# Matching a required minimum direct gap within crystals that contain aluminium

We search 9 crystals that contain aluminium for a minimum direct gap of 0.976 eV within 0.100 eV, running PBEsol in CP2K 2026.2 on one candidate after another. The crystal structures come from an earlier relaxation with r2SCAN. The following table gives the mean atomic mass of every candidate.

| candidate | mean atomic mass (u) |
|---|---|
| TiAl2PbO6 (I-42m) | 41 |
| AlGa2InP4 (Cm) | 51 |
| Al3AsP2 (P-4m2) | 36 |
| LaAl2InO6 (R32) | 40 |
| Al2In3P5 (R3m) | 55 |
| AlGa3O6 (R-3) | 33 |
| YTaNbAlO8 (P2) | 43 |
| Sc3Zn2AlO8 (R-3m) | 30 |
| Al4GaSb5 (Imm2) | 79 |

Among crystals that contain aluminium, those with a higher mean atomic mass mostly have a smaller minimum direct gap, according to earlier results. We use this to choose the next candidate. First, Sc3Zn2AlO8 yields 3.123 eV. Above target. Next comes Al2In3P5, with a higher mean atomic mass (55 u), and the result is 1.087 eV. That is too high, so the next candidate has a higher mean atomic mass: Al4GaSb5, at 79 u. It gives 1.024 eV. That value meets the target, which identifies this crystal and ends the search.